We look for the strain along [0001] under uniaxial stress at which WN2 (P6_3/mmc) has a transverse strain of 0.225 %, within 0.060 %. The runs use PET-OMat-S in UPET 0.3.1. Admissible settings: -2.4, -1.2, +1.2 and +2.4 %. No intermediate values can be computed.

First run: -2.4 %, result 0.494 %. The value so far is too high. Since a crystal that is stretched in one direction usually shrinks across it, the next run uses +1.2 %. It gives -0.330 %. A straight line through the last two runs reaches the target at about -1.2 %. The nearest available setting is -1.2 %, which gives 0.242 %. The tolerance is met, so no further run is needed.